A target volume per atom among crystals that contain oxygen

Using r2SCAN in VASP, we calculate the volume per atom of 10 crystals that contain oxygen one by one until a value of 10.9 Å³, within 0.2 Å³, turns up. The mean atomic masses of all candidates are available beforehand and listed here:

| candidate | mean atomic mass (u) |
|---|---|
| HfTi2MoO8 (Imm2) | 41.5 |
| HfSnO4 (I4_1/a) | 60.2 |
| KNa3Te2O6 (P-3) | 38.3 |
| NaLiHf4Bi2O12 (Pm) | 67.7 |
| La2AlBiO6 (P-6m2) | 61.0 |
| KWO3 (cubic perovskite) | 54.2 |
| WMoS2O2 (Cmmm) | 62.7 |
| ZrTi2GeO8 (Cmmm) | 32.3 |
| NaAg7O4 (R-3m) | 70.2 |
| ZrHf2TiO8 (I-4) | 52.0 |

Earlier results for crystals that contain oxygen show that those with a higher mean atomic mass mostly have a larger volume per atom. We use this to guide the choice. For NaLiHf4Bi2O12, the first crystal calculated, the volume per atom is 12.8 Å³. The value is above the target. A lower mean atomic mass is therefore sought, and HfSnO4 (60.2 u) is calculated next, giving 11.2 Å³. The last value is too high. A lower mean atomic mass points to ZrHf2TiO8, at 52.0 u, which gives 10.9 Å³. This is the crystal we were looking for, so the search ends here.